### Finding the strain along [1-100] under uniaxial stress that gives TiS (NiAs type) a chosen volume per atom

We want to know at which strain along [1-100] under uniaxial stress the volume per atom of TiS (NiAs type) comes to 14.66 Å³, allowing a deviation of 0.02 Å³. Calculations with r2SCAN in VASP give the answer. Calculations are available at -3.6, -2.4, -1.2 and 0 % and at no other settings.

The search begins with a run at 0 %, which gives 14.86 Å³.

At this point the value is too high. It is known that stretching a crystal usually gives it more volume, so the search moves to -1.2 %. The result there is 14.79 Å³.

From the last two runs, a linear estimate gives about -3.4 %. The run at -3.6 %, the nearest setting available, yields 14.61 Å³.

A linear estimate from the last two runs puts the target near -2.9 %. The nearest setting we can use is -2.4 %. It gives 14.70 Å³.

The search ends without a match. Between -3.6 % and -2.4 % the result passes 14.66 Å³, yet both values stay outside the tolerance. The best available choice is -2.4 %, which gives 14.70 Å³. A linear estimate places the target at about -2.9 %.